## W3Mo5N8 (P3m1): locating a target mean nearest-neighbour distance as a function of strain along [0001] under uniaxial stress

For W3Mo5N8 (P3m1), the strain along [0001] under uniaxial stress yielding a mean nearest-neighbour distance of 2.1652 Å to within 0.0005 Å is sought. r2SCAN calculations with VASP are used for this purpose. The accessible settings were limited to 0, +0.8, +1.6 and +2.4 %, and no intermediate values were considered.

An initial run at 0 % yields 2.1540 Å. Because stretching a crystal usually moves its atoms apart and the current value was too low, +1.6 % was chosen for the next run, giving 2.1611 Å. The target is estimated at roughly +2.52 % by a straight line through the last two points. The calculation is performed at the nearest available setting, +2.4 %, giving 2.1649 Å. The target of 2.1652 Å is thus met at +2.4 %, with 2.1649 Å, after three runs.